This study seeks the biaxial strain in the (001) plane that brings the minimum optical phonon frequency of Cu2GePbS4 (I-4) to 29.75 cm⁻¹, within 0.50 cm⁻¹, by means of PET-MAD-S 1.6 calculations with UPET. Calculations could be carried out only at -2.4, -1.2, 0, +1.2 and +2.4 %.

An initial calculation at +2.4 % yields 39.71 cm⁻¹.
A result that is too high at the outermost setting leaves only one direction open. The subsequent run therefore used +1.2 %, for which the value was 34.47 cm⁻¹.
The straight line through the preceding two runs meets the target at roughly +0.1 %. At the nearest available setting, 0 %, the result is 31.85 cm⁻¹.
From a linear estimate through the last two points, the target is expected near -1.0 %. We therefore run at -1.2 %, the closest available setting, and obtain 29.74 cm⁻¹.
The value thus meets the target of 29.75 cm⁻¹ within the stated tolerance, and the search ends here after four runs.